I wanted to find out which of 13 crystals of the CsCl type had an elastic constant C44 of 22.79 GPa, within 5.00 GPa. The candidates were calculated one at a time with PBEsol in VASP. From earlier calculations, the volume per atom of every candidate was already known. These values are listed below.

| candidate | volume per atom (Å³) |
|---|---|
| AgHg | 18.8 |
| WMo | 15.5 |
| AlPd | 14.1 |
| TaCo | 14.0 |
| BeCu | 9.5 |
| LiLa | 27.7 |
| FeCo | 11.0 |
| RbBr | 33.8 |
| MgHg | 20.3 |
| CsBr | 38.3 |
| KBr | 30.5 |
| CuRh | 12.6 |
| TlHg | 26.4 |

Earlier results showed a trend for crystals of the CsCl type: those with a larger volume per atom mostly had a lower elastic constant C44. This guided which candidate was tried.

The first calculation was for AlPd, and the result was 89.91 GPa.

Since the result was above the target, I moved to a larger volume per atom and took TlHg (26.4 Å³). This gave 6.52 GPa.

Because the result was too low, the search turned to a smaller volume per atom. MgHg, with a volume per atom of 20.3 Å³, gave 25.16 GPa.

The result was within the tolerance, so this crystal was the one looked for.